In this exercise, we search 13 crystals of space group P3m1 for one with a mean nearest-neighbour distance of 2.544 Å, to within 0.030 Å. Each candidate is calculated separately with PET-OMat-S+D3(BJ) in UPET 0.3.1. The table below lists the mean atomic mass of each candidate, which is already known.

```
candidate,mean atomic mass (u)
AlBSb2,70
Hg4Te3Se,158
GaIn3Se4,91
Be3HgSeS3,50
Si3SnC4,31
HgPbSe2,141
Al2GaP3,36
GeSiC2,31
TiSnSe2S2,65
Zn8Se3S5,58
Al2GaSb3,81
Al2GaAs3,58
ZrHfS4,66
```

To choose the next candidate, we use a trend seen in earlier results for crystals of space group P3m1: those with a higher mean atomic mass mostly have a larger mean nearest-neighbour distance. First we calculate Al2GaP3 and obtain 2.358 Å. The result is below the target. We therefore pick a crystal with a higher mean atomic mass, TiSnSe2S2 (65 u), and get 2.549 Å. That meets the target of 2.544 Å within the tolerance, so this is the crystal we wanted.